## Screening crystals that contain cadmium for effective electron mass

Calculations with PBE in SIESTA 5.4.2 determine the effective electron mass of 10 crystals that contain cadmium, one at a time, until one comes to 0.327 mₑ, within 0.010 mₑ. Earlier calculations provide the band gap of all candidates. They are listed here.

```
candidate            band gap (eV)
MgZn2CdO4 (P3m1)               0.6
Cd7Se2S5 (R3m)                 0.7
Ca8ZnCdO10 (R-3m)              2.6
LaCd2SbO6 (R-3)                1.7
Cd8Te6SeS (Pmm2)               0.6
Mg2Cd2HgSe5 (P3m1)             0.5
Mg2Zn5CdO8 (R3m)               0.4
CdSiO3 (C2/m)                  2.1
Zn4Cd4TeSeS6 (Fmm2)            0.9
BaCdSeO (Pm)                   0.4
```

The choice among crystals that contain cadmium is guided by earlier results. Within crystals that contain cadmium, a larger band gap mostly comes with a larger effective electron mass.

The first candidate is BaCdSeO, with an effective electron mass of 0.248 mₑ. This is too low, so a crystal with a larger band gap is next: MgZn2CdO4, at 0.6 eV. It gives 0.175 mₑ. With MgZn2CdO4, the result moves the wrong way despite the rule of thumb, so the band gap does not explain everything. The search proceeds. Since the value is below the target, Zn4Cd4TeSeS6 is chosen for its larger band gap of 0.9 eV. Its result is 0.117 mₑ. Against expectation, Zn4Cd4TeSeS6 gives a value further from the target. The band gap is not the whole story, and further candidates follow. With the value too low, the next candidate is LaCd2SbO6, with a larger band gap (1.7 eV). It yields 0.315 mₑ. The result falls short of the target. CdSiO3, whose band gap is larger at 2.1 eV, follows and gives 0.331 mₑ. This crystal satisfies the target, and no further candidates are needed.